Question: at which thickness of a film with (10-10) faces does the band gap of GaAs (wurtzite) reach 1.7 eV, within 0.1 eV? We answer it with calculations using LDA in GPAW 26.7.0. The available settings are 3.4, 6.9, 10.3 and 13.7 Å. There are no runs at any other setting.

The first run is at 10.3 Å and gives 1.0 eV. Too low, and one run alone gives no direction. At 6.9 Å the result is 1.1 eV. That moved toward the target without reaching it. The next run, further on at 3.4 Å, gives 1.7 eV. This lies within the tolerance of the target, and the search is done.